Among 12 films that contain manganese, which one reaches a net spin moment per atom of 0.919 μB, within 0.040 μB? Calculations with PBE in SIESTA go through them one at a time.

For every candidate, earlier calculations provide the density of states near the Fermi level, listed below.

\begin{tabular}{lrrr}
\hline
candidate & crystal structure & film & DOS within 0.2 eV of the Fermi level (states/eV per atom) \\
\hline
Mn3P2Te(001) & – & 9 Å, Te at the surface & 0.564 \\
CsMn2P2(101) & I4/mmm & 11.1 Å & 0.541 \\
Mn2Fe3Ni5(110) & – & 9 Å, Mn at the surface & 0.846 \\
LaMn2Si2(101) & I4/mmm & 11.3 Å & 0.769 \\
Nb3Mn2(110) & – & 12 Å, Mn at the surface & 1.173 \\
MnNi2Si(110) & Heusler & 4.0 Å & 0.606 \\
Mn3AsP2(001) & – & 9 Å, As at the surface & 0.693 \\
MnCoSb(110) & half-Heusler & 6.2 Å & 0.917 \\
KMnP(100) & P4/nmm & 7.6 Å & 0.683 \\
NbMnN(110) & I4\_1md & 6.0 Å & 0.696 \\
CaMn2Pb2(100) & I4/mmm & 9.0 Å & 0.839 \\
Mn2Fe5Ni7(001) & – & 9 Å, Mn at the surface & 1.002 \\
\hline
\end{tabular}

In earlier results for films that contain manganese, a larger net spin moment per atom mostly came with a higher density of states near the Fermi level, so the density of states near the Fermi level serves as a guide.

The search opens with KMnP(100), and the result is 0.806 μB. Too low, so the next pick has a higher density of states near the Fermi level. That is LaMn2Si2(101), at 0.769 states/eV per atom, and it comes out at 0.934 μB. That matches 0.919 μB closely enough, so this crystal is the one.